Search among 11 crystals of space group R-3c that contain oxygen for a band gap of 4.727 eV within 0.200 eV, calculating one candidate at a time with r2SCAN+rVV10 in the unnamed plane-wave code.

Candidates and their known mean atomic mass:

\begin{tabular}{lr}
\hline
candidate & mean atomic mass (u) \\
\hline
CO2 & 14.7 \\
LiOsO3 & 49.0 \\
Al2O3 & 20.4 \\
ScBO3 & 20.8 \\
Sc2O3 & 27.6 \\
AlBO3 & 17.2 \\
GaBO3 & 25.7 \\
In2O3 & 55.5 \\
Y2O3 & 45.2 \\
InBO3 & 34.7 \\
MgCO3 & 16.9 \\
\hline
\end{tabular}

Earlier results for crystals of space group R-3c that contain oxygen show that those with a higher mean atomic mass mostly have a smaller band gap. This guides the choice.

The first candidate, InBO3, gives 3.627 eV. The value lies below the target, and a candidate with a lower mean atomic mass is taken: Sc2O3 (27.6 u), which gives 4.761 eV. This crystal meets the target of 4.727 eV within tolerance. Search ends.